A minimum direct gap of 1.107 eV, within 0.030 eV, was sought among 11 crystals of four elements by calculating one candidate at a time with r2SCAN+rVV10 in VASP 6.6.1. Relaxation of the crystal structures had been carried out with r2SCAN+D3(BJ) before these calculations. For all candidates, the mean atomic mass is known in advance, as listed below.

```
candidate   structure  mean atomic mass (u)
AlB3PN3          P3m1                  16.6
InB3As2N2        Imm2                  40.6
AlB3As2N2        Imm2                  29.7
W2Mo2Se5S3         Cm                  87.6
HfPt3Se5S3         Pm                 104.6
ZrPtSe2S2          Pm                  84.7
ZnCdSn2O4        Imm2                  59.9
ScBiSb2Te6        R3m                 126.3
GaB3As2N2        Imm2                  35.0
BiSb3Te5Se        R3m                 129.1
Al4B4PN7         Pmm2                  17.5
```

For crystals of four elements, earlier results indicate that the minimum direct gap is mostly smaller where the mean atomic mass is higher. This was taken into account when the candidates were chosen. The search was begun with Al4B4PN7, for which 1.945 eV was obtained. A crystal with a higher mean atomic mass was needed after this high value, and HfPt3Se5S3, at 104.6 u, was calculated, giving 0.857 eV. According to a linear estimate, a mean atomic mass of about 84.6 u is required. The nearest candidate left is ZrPtSe2S2, at 84.7 u, which gave 0.888 eV. This result is too low, so a candidate with a lower mean atomic mass was taken next: ZnCdSn2O4, with a mean atomic mass of 59.9 u. It gave 1.119 eV. This crystal was therefore identified as the one sought, after four runs.